We determine the pressure for which the effective electron mass of Se2C (Pa-3) comes to 1.399 mₑ, within 0.010 mₑ, by a sequence of calculations with rVV10 in the unnamed code. At settings other than 0, 0.5, 1, 1.5 and 2 GPa, no runs could be done.

The search begins at 0.5 GPa, where the result is 1.571 mₑ. As the value is too high and its dependence on the setting is not yet known, a second calculation is performed at 1.5 GPa. It yields 1.450 mₑ. By a linear estimate based on the last two runs, the target lies at about 1.92 GPa. The next run is therefore at 2 GPa, with the result 1.405 mₑ. Since this value satisfies the tolerance, the search terminates after three runs.